# The band gap of crystals of space group I-4: a search for a given value

Which of 10 crystals of space group I-4 has a band gap of 8.36 eV, within 0.05 eV, is examined here with PBE0@PBE in GPAW, the band gap being calculated for one candidate at a time. The calculations were carried out on structures that had already been relaxed with PBEsol.

For all candidates the mean atomic mass is available beforehand, as given below.

```json
[
  {"candidate": "AlPO4", "mean atomic mass (u)": 20.3},
  {"candidate": "MgZnCd2Te4", "mean atomic mass (u)": 103.1},
  {"candidate": "ZnCdSiTe4", "mean atomic mass (u)": 102.3},
  {"candidate": "Si4SnC5", "mean atomic mass (u)": 29.1},
  {"candidate": "Si4GeC5", "mean atomic mass (u)": 24.5},
  {"candidate": "LiIn2AgS4", "mean atomic mass (u)": 59.1},
  {"candidate": "Si4PbC5", "mean atomic mass (u)": 38.0},
  {"candidate": "GeCS4", "mean atomic mass (u)": 35.5},
  {"candidate": "Cd4HgTe5", "mean atomic mass (u)": 128.8},
  {"candidate": "Ag2HgGeS4", "mean atomic mass (u)": 77.2}
]
```

The choice of candidates was guided by earlier results for crystals of space group I-4, according to which those with a higher mean atomic mass mostly show a smaller band gap. The search is begun with LiIn2AgS4, giving 3.04 eV. The value is too low, and AlPO4, having a lower mean atomic mass of 20.3 u, is therefore examined. It gives 8.33 eV. This crystal meets the target within the tolerance and is thus the one being looked for.